Ge (P4_32_12): adjusting strain along [110] under uniaxial stress to reach a set volume per atom

This search aimed to find the strain along [110] under uniaxial stress that brings the volume per atom of Ge (P4_32_12) to 21.776 Å³, within 0.010 Å³. All runs used PBE in GPAW 26.7.0. The possible settings were -0.75, 0, +0.75 and +1.5 %, and runs were restricted to these.

At 0 %, the first calculation gave 21.619 Å³. Because stretching a crystal usually gives it more volume and the last result was too low, the next setting followed directly: +1.5 %. Its run gave 21.772 Å³. This was within the tolerance, so the search ended after two runs.